I ran G0W0@PBE in VASP to find the biaxial strain in the (0001) plane at which ScInN2 (P3m1) reaches a band gap of 2.15 eV. The tolerance was 0.01 eV. The structures were not relaxed with the method used here. That step was done with PBEsol. At the moment the only settings I can compute are -1, 0, +1 and +2 %.

I started at +1 %. That gives 2.06 eV.

That lies below the target. A second run at 0 % was needed to find the direction. It gives 2.15 eV. That result meets the target within the tolerance. No further runs are needed.